For SiS2 (P2_1/c), we look for the pressure at which the band gap comes to 2.1 eV, allowing 0.1 eV either way. We use rVV10 in the unnamed code for each calculation. For this question, the runs are limited to 0, 2, 4 and 8 GPa. Other settings cannot be computed here.

The first run, at 0 GPa, gives 2.9 eV.

Here is what we know so far: the first run used the end of the range, and its value is too high. The remaining settings all lie on one side of it. Trying 4 GPa next, we get 2.4 eV.

If we draw a straight line through the last two results, it hits the target at about 6.4 GPa. We run the nearest available setting, 8 GPa, and get 2.1 eV.

We have hit the target of 2.1 eV closely enough, so no more runs are needed. In total the search took three runs.

To sum up, this table shows each run we made, in the same order as in the text.

| pressure (GPa) | band gap (eV) |
|---|---|
| 0 | 2.9 |
| 4 | 2.4 |
| 8 | 2.1 |